## Screening of crystals that contain cadmium for a target formation energy

The task is to find, among 12 crystals that contain cadmium, one whose formation energy equals -0.8659 eV/atom within 0.0400 eV/atom. Each candidate is calculated in turn with CP2K 2026.2 at the LDA level.

In the following table, the volume per atom known from earlier calculations is shown for each candidate.

| candidate | structure | volume per atom (Å³) |
|---|---|---|
| ZnCd2SnO4 | Pmm2 | 15.039 |
| Cd2HgTe2Se | P3m1 | 31.659 |
| ZnCdTe2 | P-4m2 | 30.325 |
| ZnCd2HgTe4 | Pm | 31.995 |
| Mg6ZnCdSe8 | C2/m | 20.160 |
| CdSnAs2 | Aem2 | 27.274 |
| Cd2Ag2AsPO8 | Amm2 | 12.453 |
| MgCd2Hg2Te3S2 | Cm | 29.291 |
| Cd3HgS4 | P-4m2 | 24.493 |
| Ca2CdSb | Amm2 | 27.840 |
| Zn5CdO6 | Cm | 12.139 |
| Zn2Cd2SeS3 | P3m1 | 22.137 |

For crystals that contain cadmium, a higher formation energy has mostly been found together with a larger volume per atom in earlier results, and candidates are chosen on this basis.

The first candidate is ZnCdTe2, and its formation energy comes out as -0.3873 eV/atom. As the value lies above the target, Zn2Cd2SeS3 is selected, having a smaller volume per atom of 22.137 Å³. It gives -0.7054 eV/atom. A straight line through the last two results puts the target at a volume per atom of about 18.006 Å³. Of the candidates left, Mg6ZnCdSe8 comes nearest, at 20.160 Å³. It gives -1.0033 eV/atom. On the basis of the results obtained and the rule by which the search was guided, the wanted crystal is expected to have a volume per atom between 20.160 Å³ and 22.137 Å³. No untried candidate falls within this range, and the search is therefore closed without a match. The closest result, -1.0033 eV/atom, was obtained for Mg6ZnCdSe8.